Pressure required for a given band gap of ScInO3 (C2/m)

Calculations with PBEsol in GPAW were used to establish at which pressure the band gap of ScInO3 (C2/m) comes to 3.082 eV, with a tolerance of 0.010 eV. Only the settings 0, 2.5, 5 and 10 GPa can be used for the runs.

Starting at 0 GPa gave 2.925 eV. The first run was made at the extreme end of the available settings, and its result was too low. Only settings on one side therefore remain, and 2.5 GPa was taken next. It gave 3.005 eV.

A straight line through the last two runs reaches the target at about 4.9 GPa. The nearest available setting, 5 GPa, gave 3.077 eV. The required value of 3.082 eV is reproduced within the tolerance. No further settings were tried.